At which biaxial strain in the (10-10) plane does the strain normal to the plane of SiO2 (P6_222) reach 1.485 %, within 0.300 %? We answer this with MACE-MPA-0 calculations in MACE. Only the settings -3, -1.5, +1.5 and +3 % are available, so the search is limited to these values.

At +3 %, the first result is −3.036 %.

The value so far is too low. Since a crystal that is stretched in a plane usually gets thinner across it, we move to +1.5 %, which gives −1.524 %.

From the last two runs, a linear estimate points to −1.5 %. Rounding to the nearest available setting, we run at −1.5 % and obtain 1.535 %.

The value lies within the tolerance of the target, so no further runs are needed.